Search for GaNiCuPd (F-43m): at what pressure is the volume per atom equal to 12.4 Å³, within 0.1 Å³? Each run is a PBE calculation in GPAW. Runs are available only at 0, 2.5, 5 and 10 GPa.

Run 1 at 0 GPa gives 13.1 Å³.

Current value: too high. It is known that pressure lowers the volume per atom. That points to 5 GPa, which gives 12.7 Å³.

A linear estimate from the last two runs puts the target at about 8.7 GPa. The next run is at 10 GPa, the nearest setting. Result: 12.4 Å³.

That is close enough to 12.4 Å³. Search done after three runs.